### Screening crystals with the wurtzite structure by lattice parameter a

There are 14 crystals with the wurtzite structure to choose from. We want one whose lattice parameter a is 4.23 Å, within 0.06 Å, and we calculate one candidate at a time with WC in SIESTA. The mean atomic mass of every candidate is known beforehand and is shown below.

| candidate | mean atomic mass (u) |
|---|---|
| CdO | 64.20 |
| GaSb | 95.74 |
| MgTe | 75.95 |
| CdSe | 95.69 |
| CdS | 72.23 |
| GaN | 41.87 |
| SiC | 20.05 |
| MgS | 28.18 |
| HgTe | 164.09 |
| InN | 64.41 |
| InSb | 118.29 |
| GeC | 42.32 |
| LiCl | 21.20 |
| AlSb | 74.37 |

For crystals with the wurtzite structure, earlier results suggest a pattern. Where the mean atomic mass is higher, the lattice parameter a is mostly larger as well. We let this guide the search. The search opens with AlSb, whose lattice parameter a turns out to be 4.37 Å. The value is above the target. We therefore choose InN, which has a lower mean atomic mass of 64.41 u, and obtain 3.57 Å. The last two results define a straight line. It reaches the target at a mean atomic mass of roughly 72.63 u, so we take CdS, with 72.23 u. The result is 4.11 Å. In all, three runs were made, and none produced the crystal we were after. The rule that steered the search, read together with these results, places the wanted mean atomic mass between 72.23 u and 74.37 u. No untried candidate has a value there. The closest was CdS, at 4.11 Å.